**The biaxial strain in the (0001) plane at which Na3LiS4 (P-3m1) attains a given minimum direct gap**

At what biaxial strain in the (0001) plane does the minimum direct gap of Na3LiS4 (P-3m1) come to 1.08 eV, within 0.01 eV? This is settled by calculations with LDA in VASP. No settings other than -2.4, -1.2, 0, +1.2 and +2.4 % were accessible to the calculations.

Starting at 0 %, the result is 1.23 eV. This is too high, and a single run does not show which way to go, so a second run is made at −1.2 %. It gives 1.16 eV. A linear estimate from the last two runs puts the target near −2.6 %. The closest setting available is −2.4 %, which gives 1.08 eV. The search thus ends after three runs, the target of 1.08 eV being met within the tolerance.

The following table gives all runs in the order of their execution.

```
strain (%)	minimum direct gap (eV)
0	1.23
-1.2	1.16
-2.4	1.08
```